Screening point defects in crystals that contain carbon for a wanted change in volume per atom

We are looking among 13 point defects in crystals that contain carbon for one with a change in volume per atom of 0.934 %, to within 0.100 %. Each candidate is calculated separately with PET-OMat-S in UPET 0.3.1.

Earlier calculations give the distance to the site's neighbours for each candidate, as listed below.

```
candidate,crystal structure,defect,mean distance to neighbours (Å)
Ga2CS,R3m,"Zn-doped, cell of 28 atoms",2.117
SiC7,P-42m,"B-doped, −1% biaxial strain in the (001) plane, cell of 32 atoms",1.600
Hf3GaC,Cmcm,16.7% Mn,2.075
MoSi2C3,P3m1,"P-doped, cell of 48 atoms",1.833
Si5SnC6,Cm,"Ga-doped, cell of 24 atoms",2.018
TaSiC2,P3m1,11.1% B,1.780
Zr5Si2C3,R-3m,"Al-doped, cell of 30 atoms",2.919
TaNbC2,P4/mmm,"Zr-doped, cell of 32 atoms",2.292
Hf2SnC,P6_3/mmc,"S-doped, cell of 32 atoms",2.451
NbSiC2,P6_3mc,25% Ta,2.094
Hf3Ta2C5,Immm,10% B,2.303
HfSiC2,P3m1,6.25% N,2.019
WC,WC type,"N-doped, cell of 36 atoms",2.214
```

A useful guide for point defects in crystals that contain carbon: in earlier results, a larger distance to the site's neighbours mostly came with a larger change in volume per atom. We choose candidates with this in mind.

For Al-doped Zr5Si2C3, the first candidate, the change in volume per atom is 1.092 %. Above target, so we go to S-doped Hf2SnC, whose distance to the site's neighbours is smaller at 2.451 Å. Result: 1.897 %. This goes against our rule of thumb: S-doped Hf2SnC took us away from the target. So the distance to the site's neighbours is only a rough guide, and the search goes on. To bring the value down we choose a smaller distance to the site's neighbours: Zr-doped TaNbC2 has 2.292 Å and gives 0.903 %. The result lies within the tolerance, so this crystal is the one we wanted.